Target: a strain normal to the plane of 1.927 % for CoNiSi2 (Pmn2_1), within 0.400 %. The setting varied is biaxial strain in the (100) plane, and the strain normal to the plane is calculated with PBE using VASP 6.6.1. Runs are available only at -2, -1, +1 and +2 %.

At +1 %, the starting point, the result is -1.722 %. Current result: too low. It is known that a crystal that is stretched in a plane usually gets thinner across it. That points to -2 %, which gives 3.647 %.

The next setting comes from a straight line through the last two runs, which hits the target at roughly -1.0 %. Nearest available is -1 %, with 1.735 %. Result within tolerance: -1 %, giving 1.735 %. Runs made: three runs.